## Locating the pressure at which InB3As2N2 (R3m) reaches a set mean nearest-neighbour distance

The question for InB3As2N2 (R3m) is which pressure gives a mean nearest-neighbour distance of 1.752 Å within 0.002 Å. Runs with r2SCAN in VASP 6.6.1 settle it. Calculations can be done at 0, 4, 8, 12 and 16 GPa only, which sets the resolution of the answer.

We start at 4 GPa and obtain 1.760 Å. The value so far is too high. Since pressure usually brings the atoms closer together, the next run moves to 12 GPa. It gives 1.742 Å. The straight line through the last two results meets the target at roughly 7.6 GPa. Running at the nearest setting, 8 GPa, gives 1.751 Å. This is within the tolerance, so the search stops here.